Calculations at the PBE+D3 level in CP2K 2026.2 were used to locate the biaxial strain in the (10-10) plane at which Ga2BAs3 (P3m1) attains a mean nearest-neighbour distance of 2.283 Å, to within 0.001 Å. Runs can be carried out only at 0, +1.2, +2.4 and +3.6 %, with no intermediate settings.

We began at 0 %, which yields 2.279 Å.

So far the value is too low. It is known that stretching a crystal usually moves its atoms apart, and the search therefore continues with +2.4 %, for which we obtain 2.292 Å.

A straight line through the last two runs reaches the target at about +0.7 %. The nearest available setting is +1.2 %, which gives 2.285 Å.

Although the target of 2.283 Å falls between the results for 0 % and +1.2 %, which are neighbours among the available settings, neither lies within the tolerance. We therefore report +1.2 % as the closest setting, with 2.285 Å. A straight line through the two results crosses the target at about +0.8 %.